## Matching a wanted electron affinity among films that contain magnesium

To find an electron affinity of 3.8 eV, within 0.1 eV, among 15 films that contain magnesium, we calculate the electron affinity of single candidates in turn, with LDA in VASP.

For each candidate, the table lists the band gap from earlier calculations.

| candidate | crystal structure | film | band gap (eV) |
|---|---|---|---|
| MgF2(001) | rutile | 6.0 Å | 6.2 |
| MgSe(001) | rock salt | 5.4 Å | 2.4 |
| MgSiO3(10-11) | R-3 | 3.9 Å | 2.9 |
| Mg3ZnS4(110) | P4/mmm | 10.2 Å | 1.4 |
| Mg2Ge(110) | antifluorite | 9.0 Å | 0.2 |
| MgSnN2(11-20) | R3m | 6.7 Å | 0.4 |
| MgHgSe2(11-20) | P3m1 | 6.4 Å | 1.6 |
| MgSnO3(0001) | R-3 | 13.9 Å | 3.1 |
| MgTi2O5(001) | Cmcm | 4.9 Å | 2.7 |
| MgCd3O4(110) | – | 14 Å, Mg at the surface | 0.4 |
| MgSnTeS(11-20) | R3m | 14.2 Å | 0.9 |
| Mg3ZnO4(11-20) | P3m1 | 8.0 Å | 2.3 |
| Mg2ZnCdO4(11-20) | P3m1 | 4.9 Å | 1.8 |
| MgTe(10-10) | NiAs type | 11.0 Å | 1.4 |
| MgZnO2(110) | P4/mmm | 8.4 Å | 1.4 |

To choose the next candidate, we use a trend seen in earlier results for films that contain magnesium: where the band gap is larger, the electron affinity is mostly smaller.

The first candidate is MgZnO2(110), and its electron affinity comes out as 3.4 eV.

The value lies below the target. Moving to a smaller band gap, we calculate MgSnN2(11-20), whose band gap is 0.4 eV, and get 4.9 eV.

A linear estimate from the last two results points to a band gap of about 1.1 eV. Of those left, MgSnTeS(11-20) is nearest at 0.9 eV. It gives 3.8 eV.

This value is within the tolerance, so this crystal is the one we wanted.